Aim: find which of 13 crystals of space group R-3m has a longitudinal speed of sound of 3.01 km/s, within 0.20 km/s. The longitudinal speed of sound is calculated with PET-OMAD-S in UPET 0.3.1, one candidate at a time. The mean atomic mass is already known for each candidate:

```
candidate	mean atomic mass (u)
SiGe3S8	42
GeBiTe2	134
TaAl2B6	33
Al3Ag	47
K4BeP2	32
Sr2NCl	56
LiYTe2	88
NaScSe2	56
Bi4Te3	174
Sc2ZrB6	27
ZrHf2TaN4	86
SrNiF6	33
Hf5Al2C3	98
```

Among crystals of space group R-3m, a higher mean atomic mass mostly goes with a lower longitudinal speed of sound, according to earlier results. We use this to choose the next candidate.

Run 1 is for Bi4Te3. It gives 2.55 km/s. The last result is too low, so the search moves to a lower mean atomic mass. Hf5Al2C3 (98 u) gives 5.04 km/s. Above the target. Next candidate: GeBiTe2, with a higher mean atomic mass of 134 u. Result: 3.13 km/s. This is the crystal we were looking for. No further candidate is needed.